Which of 15 crystals that contain scandium had an effective electron mass of 0.25 mₑ, within 0.02 mₑ? The effective electron mass was calculated for one candidate at a time with r2SCAN in the unnamed code.

The table below shows the minimum direct gap for every candidate, taken from earlier calculations.

| candidate | minimum direct gap (eV) |
|---|---|
| ScAlInN3 (P3m1) | 2.19 |
| ScGa2InO6 (P-3m1) | 2.98 |
| Sc3AlGa2N6 (Cm) | 2.62 |
| ScBiO3 (I4/mcm) | 1.65 |
| YSc2AlN4 (R3m) | 1.75 |
| Sc3BN4 (R-3m) | 1.77 |
| ScGa2InS6 (Imm2) | 0.56 |
| ScAlGa6N8 (C2/m) | 1.52 |
| ScInO3 (R32) | 3.77 |
| Sc4GaN5 (I4/mmm) | 0.55 |
| Sc4AlGaAs6 (P3m1) | 1.25 |
| ScGaP2O8 (P-4) | 5.72 |
| Ca2ScBiO6 (R-3) | 3.04 |
| Sc2InN3 (Immm) | 2.08 |
| LuSc2AlO6 (P-6m2) | 4.15 |

This rule held for crystals that contain scandium in earlier results: those with a larger minimum direct gap mostly had a larger effective electron mass. It shaped the order of the search. The calculation for Sc3AlGa2N6, the first candidate, gave 0.35 mₑ. Too high, and the search moved to a smaller minimum direct gap, choosing Sc3BN4 (1.77 eV), which gave 0.32 mₑ. With the result too high, the next pick was Sc4AlGaAs6, whose minimum direct gap was smaller at 1.25 eV. It gave 0.15 mₑ. Fitting a straight line to the two latest results gave a minimum direct gap of about 1.56 eV. The nearest remaining candidate, ScAlGa6N8 with 1.52 eV, yielded 0.23 mₑ. The match was close enough to 0.25 mₑ, and the search among the crystals ended with this one.